The question for this entry: at which thickness of a film with (001) faces does the band gap of BaSe (rock salt) reach 4.26 eV, within 0.02 eV? We answer it with GLLB-SC calculations in GPAW. The crystal structures were relaxed beforehand with PBEsol, not with the method used for these values. Runs are possible only at 6.6, 9.8, 13.1 and 16.4 Å.

The first run, at 13.1 Å, gives 3.98 eV. Below target. To learn which way the value moves, we run at 6.6 Å as well and obtain 4.26 eV. That is close enough to 4.26 eV to count, so the search ends after two runs.